At which strain along [0001] under uniaxial stress does the density of WMoTe4 (P-6m2) come to 9.21 g/cm³, within 0.01 g/cm³? Calculations with PET-OMat-S+D3(BJ), performed in UPET, are used to answer this. Calculations are available only at the following settings: -3.6, -2.4, -1.2 and 0 %.

The starting point is 0 %. The result there is 8.99 g/cm³. The value so far is too low. Since stretching a crystal usually lowers its density, the next run uses -1.2 %, which gives 9.07 g/cm³.

The linear estimate based on the last two runs is approximately -3.3 %. The closest setting that can be used is -3.6 %, and it yields 9.21 g/cm³. This meets the tolerance, and the search is complete after three runs.